### Status of the search among crystals of space group I4/mmm for a wanted Fermi velocity

My aim is a crystal among 11 crystals of space group I4/mmm with a Fermi velocity of 4.1 ×10⁵ m/s, give or take 0.3 ×10⁵ m/s. I run TM calculations in VASP for one candidate after another. Here are the known values of the volume per atom for the candidates, taken from earlier calculations.

| candidate | volume per atom (Å³) |
|---|---|
| CuRh2 | 13.078 |
| CuPt2 | 13.838 |
| V2In | 15.744 |
| Pd2W | 14.977 |
| Pd2Mo | 14.972 |
| Nb2W | 17.071 |
| NbPd2 | 15.720 |
| CuAu2 | 15.183 |
| Cr2Al | 12.204 |
| CuAg2 | 14.990 |
| In | 24.959 |

I used a trend from earlier results for crystals of space group I4/mmm. Those with a larger volume per atom mostly also have a higher Fermi velocity. First I calculated NbPd2, and the Fermi velocity is 3.3 ×10⁵ m/s. The value is below the target. I therefore chose V2In, with its larger volume per atom of 15.744 Å³, and got 3.4 ×10⁵ m/s. The value is too low. So the next pick is Nb2W, whose volume per atom is larger, at 17.071 Å³. It gives 5.3 ×10⁵ m/s. None of my three runs produced the crystal I was after. The results and the search rule place its volume per atom between 15.744 Å³ and 17.071 Å³, and no untried candidate on my list has a value there. The closest was V2In, with 3.4 ×10⁵ m/s.